The task is to find the biaxial strain in the (11-20) plane that brings the density of CdCu2SnO4 (P-3m1) to 6.218 g/cm³, within 0.005 g/cm³. Calculations with LDA in VASP 6.6.1 answer it. We restrict the search to -0.8, 0, +0.8 and +1.6 %, since the setup allows runs at these settings only.

The first run, at 0 %, gives 6.257 g/cm³.

The result so far is too high. Since stretching a crystal usually lowers its density, the search moves to +0.8 %, which gives 6.221 g/cm³. The result matches 6.218 g/cm³ within the tolerance, and the search stops after two runs.